Calculations with SevenNet-l3i5+D3(BJ) in SevenNet are used to find, among 11 crystals that contain magnesium, one whose Debye temperature equals 228 K within 20 K. One candidate is calculated at a time. The mean atomic mass of each candidate is already known and is listed below.

| candidate | mean atomic mass (u) |
|---|---|
| MgZnF4 (I4_1md) | 27.6 |
| Mg5Zn3TeSeS6 (Cm) | 44.8 |
| MgHgS2 (P3m1) | 72.3 |
| Mg2TiSiO6 (R3) | 22.1 |
| LaMg2TaO6 (C2/m) | 46.4 |
| Mg3As2 (P-3m1) | 44.6 |
| Mg3ZnCd2Se3S3 (P31m) | 58.0 |
| Mg2TiGeO6 (R3) | 26.5 |
| SrMg3O4 (Pm-3m) | 28.1 |
| CaMg2Bi2 (P-3m1) | 101.3 |
| Mg2In2O5 (C2/m) | 39.8 |

Earlier results for crystals that contain magnesium show that those with a higher mean atomic mass mostly have a lower Debye temperature. This guides the choice of the next candidate. For LaMg2TaO6, the first crystal calculated, the Debye temperature is 373 K. As the result exceeds the target, the next candidate should have a higher mean atomic mass. Mg3ZnCd2Se3S3, with 58.0 u, yields 227 K. The result is close enough to 228 K, so this is the crystal that was looked for. The search took two runs.